Task: find the pressure at which the volume per atom of TiCrN2 (R-3m) reaches 8.73 Å³, within 0.01 Å³. Calculations with PBEsol in VASP. Runs are available only at 0, 1.5, 3, 4.5 and 6 GPa.

The first calculation, at 0 GPa, gives 8.85 Å³. Because pressure lowers the volume per atom, a value that is too high calls for a step toward 3 GPa. Run at 3 GPa: 8.77 Å³. Estimate by straight line: 4.5 GPa. Next run at 4.5 GPa: 8.72 Å³. The result is close enough to 8.73 Å³. Search ends.

Summary of all runs above, oldest first:

<table>
<tr><th>pressure (GPa)</th><th>volume per atom (Å³)</th></tr>
<tr><td>0</td><td>8.85</td></tr>
<tr><td>3</td><td>8.77</td></tr>
<tr><td>4.5</td><td>8.72</td></tr>
</table>